### A search of films with (100) faces by ionisation energy

This section searches 13 films with (100) faces for one with an ionisation energy of 7.171 eV. A deviation of 0.100 eV is allowed. Each candidate is calculated separately with LDA in VASP 6.6.1. A relaxation with PBE was done first. The calculations here use the resulting structures.

Earlier calculations provide the band gap of all candidates. These values are listed below.

```
candidate         crystal structure             film  band gap (eV)
SiGe(100)                      Pmna  7.9 Å, H-capped           1.06
CdBiS2Br(100)                  C2/m           13.2 Å           0.71
AlGaO3(100)                    C2/m           17.9 Å           3.00
MgZnO2(100)                  Pmn2_1            9.9 Å           2.02
Al2O3(100)                     C2/m           17.4 Å           4.11
YScAlN3(100)                   C2/m           14.4 Å           0.92
SiGe2Pb(100)                 Pmn2_1            4.2 Å           0.40
Na4MgTe2Cl2(100)             I4/mmm           11.8 Å           1.23
InHO2(100)                   Pmn2_1           11.7 Å           1.38
AlGa4P5(100)                  I-4m2            7.8 Å           1.19
Al2SeS(100)                  Pmn2_1            9.4 Å           0.99
LiLaTiO4(100)                P4/nmm            9.4 Å           2.16
ScGaO3(100)                    C2/m           12.7 Å           3.30
```

Among films with (100) faces, a larger band gap mostly goes with a higher ionisation energy. This is known from earlier results. It helps us choose the next candidate.

The search begins with Na4MgTe2Cl2(100). Its ionisation energy is 4.522 eV.

The value lies below the target. A crystal with a larger band gap is therefore next. This is Al2O3(100), at 4.11 eV. The result is 7.173 eV.

This crystal meets the target. No further candidates need to be checked.